We have 9 films with (110) faces and want the one with an ionisation energy of 4.41 eV, allowing 0.10 eV. The ionisation energy is calculated with HSE06@PBE in GPAW 26.7.0 for one candidate at a time. The atomic positions and cell shapes were relaxed with PBE first. From earlier calculations we already know the band gap of every candidate. Here they are:

```
candidate     crystal structure                    film  band gap (eV)
K2SiF6(110)               Fm-3m                   8.8 Å          8.758
HfSnS4(110)                Imma                   7.8 Å          1.705
InP(110)                      –  13 Å, P at the surface          1.579
SnPbTe2(110)             P4/mmm                   9.7 Å          0.696
Na2HgO2(110)             I4/mmm                   7.4 Å          3.409
Si(110)                 diamond        15.5 Å, H-capped          1.513
ZnCl2(110)                I-42d                   6.2 Å          5.349
KCl(110)              CsCl type                   8.1 Å          5.359
SiS2(110)                 I-42d                  10.0 Å          3.576
```

We pick candidates with one trend in mind. In earlier results for films with (110) faces, a larger band gap mostly came with a higher ionisation energy. First we calculate K2SiF6(110) and obtain 10.12 eV. The result is above the target. We therefore pick a crystal with a smaller band gap, SnPbTe2(110) (0.696 eV), and get 4.37 eV. That meets the target of 4.41 eV within the tolerance, so this is the crystal we wanted.